The aim was to identify, among 13 crystals of space group Imm2, a crystal whose mean nearest-neighbour distance is 2.8627 Å to within 0.0300 Å, with each candidate calculated in turn by PET-MAD-S 1.6 in UPET. The following table lists the mean atomic mass, already known, for each of the candidates.

```
candidate	mean atomic mass (u)
GaBiTeS2	94.1
TaNbBi2	173.0
HfTaW2Mo2	153.2
GeSnPb2C2	105.0
Ti2Mo2CN	52.3
Ga3Bi2P	109.7
Cu2SnTe3	104.8
Ga2SeS2	56.5
Ga3AsPN	54.8
Zr3HfNbC3N2	60.9
Al2GaP3	36.1
Si7GeSn2	50.7
B5SbP4	30.0
```

Since earlier results for crystals of space group Imm2 show that a higher mean atomic mass mostly goes with a larger mean nearest-neighbour distance, the candidates are chosen with this in mind.

We began with B5SbP4, whose mean nearest-neighbour distance comes out as 1.9838 Å. With the result below the target, we turned to HfTaW2Mo2, whose mean atomic mass of 153.2 u is higher, and found 2.7823 Å. On a linear estimate, the target should be met at a mean atomic mass near 165.6 u. TaNbBi2, with a mean atomic mass of 173.0 u, is the nearest of the remaining crystals and gives 2.8662 Å. As this value agrees with 2.8627 Å within the tolerance, this is the crystal sought, and the search ends here.